Search over share of S replaced by Te for a target lattice parameter a in Ta2PdSe3S3 (single layer)

At which share of S replaced by Te does the lattice parameter a of Ta2PdSe3S3 (single layer) come to 3.33 Å, within 0.01 Å? This is determined by calculations with PBE in GPAW. The search is confined to 0, 33.3, 66.7 and 100 %, since runs are possible at these settings only.

The initial calculation is made at 100 % and returns 3.49 Å.

With 33.3 %, the next run gives 3.38 Å. This follows from the first run, which used the outermost setting and returned a value that was too high, so only one side of the range was left to search.

Fitting a straight line to the last two results puts the target near 3 %. A run at 0 %, the nearest available setting, yields 3.33 Å.

That meets the target of 3.33 Å within the set tolerance, so no further runs are needed.

The following table records each of the runs above in the sequence in which they were made.

```
share replaced (%)  a (Å)
100                  3.49
33.3                 3.38
0                    3.33
```